We looked for the biaxial strain in the (0001) plane at which the volume per atom of GaInSe2 (R3m) comes to 26.126 Å³, allowing a tolerance of 0.040 Å³. Each run used PBEsol+D3 in GPAW. Bear in mind that we can only look at 0, +1, +2 and +3 %, since those are the settings for which runs can be done here.

Starting from +1 %, the first result is 25.855 Å³. The value so far is too low. Since stretching a crystal usually gives it more volume, the next setting to try is +2 %, which gives 26.151 Å³. This is within the tolerance of the target, so the search stops here after two runs. By interpolation between the runs, the value would equal 26.126 Å³ at roughly +1.92 %.